Finding a crystal with a chosen band gap among crystals of space group R3m

Calculations with G0W0@LDA in ABINIT are used to find, among 9 crystals of space group R3m, one whose band gap is 2.3 eV within 0.1 eV. Candidates are taken one at a time. Before these calculations, the crystal structures were relaxed with r2SCAN. Known values of mean atomic mass for the candidates are as follows.

| candidate | mean atomic mass (u) |
|---|---|
| RbGeI3 | 108 |
| KNbO3 | 36 |
| NaNbO3 | 33 |
| LiBrO3 | 27 |
| CsGeBr3 | 89 |
| CsGeCl3 | 62 |
| KNbS3 | 46 |
| TlGeI3 | 132 |
| KNbSe3 | 74 |

Previous work on crystals of space group R3m shows that a higher mean atomic mass usually goes with a smaller band gap. Within crystals of space group R3m, this serves as a guide when choosing which candidate to calculate. First, RbGeI3 is calculated, giving a band gap of 1.5 eV. The result is below the target, which points to a crystal with a lower mean atomic mass. CsGeBr3, whose mean atomic mass is 89 u, gives 2.3 eV. The crystal sought has therefore been found, after two runs.